# A target band gap sought within crystals that contain arsenic

The aim is to identify, among 13 crystals that contain arsenic, one whose band gap equals 0.66 eV within 0.07 eV. Each candidate is calculated separately in VASP 6.6.1 using revTPSS. The structural parameters on which these values rest were obtained in an earlier relaxation with PBEsol.

The values of the mean atomic mass, known beforehand for all candidates, are given in the table below.

| candidate | structure | mean atomic mass (u) |
|---|---|---|
| Li2BiAsO6 | R3 | 39.38 |
| In4AsP3 | I-42m | 78.39 |
| Al5Sb2As2P | R3m | 55.92 |
| GeBiAsTe4 | I-4m2 | 123.85 |
| Cu3AsP | P-6m2 | 59.31 |
| In2AsP | P3m1 | 83.88 |
| RuPbAsP | P3m1 | 103.54 |
| AlIn2Sb2As | P3m1 | 95.84 |
| SiAs2O7 | P6_3/m | 28.99 |
| GaIn3As4 | P-43m | 89.23 |
| Al5SbAs4 | Cm | 55.64 |
| AlGa2SbAs2 | Imm2 | 73.01 |
| Al2InAsP2 | P3m1 | 50.94 |

Previous results for crystals that contain arsenic suggest that the band gap is mostly smaller when the mean atomic mass is higher, and the candidates are chosen accordingly.

The initial calculation, for Al2InAsP2, returns 0.74 eV.

Too high, so Al5SbAs4 is tried next, with a higher mean atomic mass of 55.64 u. Its result is 1.08 eV.

Contrary to expectation, Al5SbAs4 gives a value further from the target. The mean atomic mass is evidently not the only factor, and the search proceeds. With the value too high, Cu3AsP is chosen next for its higher mean atomic mass of 59.31 u. The calculation returns 0.00 eV.

Too low. The search turns to Al5Sb2As2P, whose mean atomic mass of 55.92 u is lower, and finds 0.62 eV.

This crystal therefore meets the target of 0.66 eV within the tolerance and is the one sought.